Calculations with PET-OMat-S in UPET 0.3.1 are used to search 10 crystals of four elements for one whose maximum zone-centre phonon frequency without LO shift comes to 426 cm⁻¹, allowing a deviation of 7 cm⁻¹, with one candidate calculated at a time.

The mean atomic mass of each candidate is already known and is listed in the table below.

```
candidate           mean atomic mass (u)
Al2Ga2P3Cl3 (C2)                    39.3
Ti2Pt2SeS7 (Cm)                     65.8
TiNi3Ru3W (Pmm2)                    88.9
Pd2RuMo3Si3 (P3m1)                  76.2
Si4GeSnN8 (Pm)                      29.7
GaSbAsP (Pmm2)                      74.3
Ti3PtSi3Ge (Pm)                     61.9
ZrAg2PbS4 (C2/m)                    80.3
MnFe3Co2Pd2 (P4mm)                  69.1
CsRbLu2Se4 (C2/m)                  110.5
```

Previous results for crystals of four elements suggest an opposing trend: where the mean atomic mass is higher, the maximum zone-centre phonon frequency without LO shift is mostly lower, and the search draws on this.

1. Starting with GaSbAsP, the calculation gives a maximum zone-centre phonon frequency without LO shift of 290 cm⁻¹.
2. This falls short of the target, and the search therefore turns to a crystal with a lower mean atomic mass, namely Ti3PtSi3Ge (61.9 u). Its result is 374 cm⁻¹.
3. With the value too low, the next choice is Al2Ga2P3Cl3, which has a lower mean atomic mass of 39.3 u and gives 422 cm⁻¹.

This is accordingly the crystal that the search set out to find.